To identify, among 11 films that contain tellurium, a crystal with an ionisation energy of 4.434 eV to within 0.040 eV, PBEsol calculations in CP2K are carried out for one candidate after another. Before these calculations, the structures were relaxed using PBE.

The table below lists the band gap of each candidate, taken from calculations carried out previously.

```
candidate,crystal structure,film,band gap (eV)
CdPbTe2(10-10),R-3m,6.5 Å,0.54
CdHgTeS(11-20),P3m1,6.7 Å,1.31
TeSe(100),C2,11.0 Å,0.63
AlCuTe2(11-20),R-3m,8.0 Å,1.82
Cd6Te5Se(10-10),P31m,13.9 Å,1.15
LiInTe2(110),I-42d,6.9 Å,1.60
Al2TeC(11-20),R3m,9.2 Å,0.43
Cd5Te4Se(010),R3m,4.6 Å,1.98
Sc2GeTe4(100),I-4m2,5.9 Å,0.75
Sc2GeTe3Se(010),Imm2,8.8 Å,0.46
HgCdTe2(11-20),R3m,4.7 Å,1.58
```

The choice is guided by earlier results for films that contain tellurium, in which the ionisation energy is mostly higher where the band gap is larger.

First in line is CdPbTe2(10-10), with a calculated ionisation energy of 4.750 eV. This is too high, so a crystal with a smaller band gap is taken next: Al2TeC(11-20), whose band gap is 0.43 eV. It gives 4.437 eV. As the value lies within the tolerance of the target, this crystal is the one sought, found after two runs.